This entry tracks the search for the strain along [0001] under uniaxial stress that brings the transverse strain of RbLaS2 (R-3m) to -0.30 %, within 0.04 %, using MACE-MPA-0+D3(BJ) calculations in MACE. We only have calculations at -1.6, -0.8, +0.8 and +1.6 %, so those are the settings to choose from.

We start at +1.6 %, which gives -0.37 %.

The value so far is too low. Since a crystal that is stretched in one direction usually shrinks across it, the next setting to try is +0.8 %, which gives -0.19 %. Neither +0.8 % nor +1.6 % gives a result within the tolerance, although the target of -0.30 % lies between them and no setting sits in between. The best available is +1.6 %, which gives -0.37 %. Drawing a straight line between the two results, the target would be reached at roughly +1.29 %.